The aim is to find, among 11 crystals that contain zinc, one whose minimum direct gap comes to 0.80 eV, within 0.10 eV. I ran PBEsol in FLEUR MaX-R8.1 for one candidate at a time. The structures used here had already been relaxed with PBE.

Each candidate is listed below with its mean atomic mass, known in advance.

```
candidate   structure  mean atomic mass (u)
MgZn2HgTe4      P-4m2                 108.3
ZnF2           rutile                  34.5
MgZnO2          P-4m2                  30.4
Mg2ZnO3          Immm                  27.0
ZnO          wurtzite                  40.7
ZnSiAs2         I-42d                  60.8
ZnCdSnO4         Pmma                  51.5
MgZn4O5           R3m                  36.6
HfZn4SnO8        P2/m                  49.1
HfZnIn2O6         R-3                  57.0
MgZnCl4          Cmmm                  38.6
```

I chose candidates using a trend from earlier results for crystals that contain zinc. Within this group, a higher mean atomic mass is mostly accompanied by a smaller minimum direct gap.

For the first candidate, Mg2ZnO3, I obtained 3.23 eV. The value lies above the target, so I went on to ZnSiAs2, whose mean atomic mass is higher (60.8 u). It gave 0.81 eV. That matches the target of 0.80 eV within the tolerance, which makes this crystal the one sought. The search took two runs.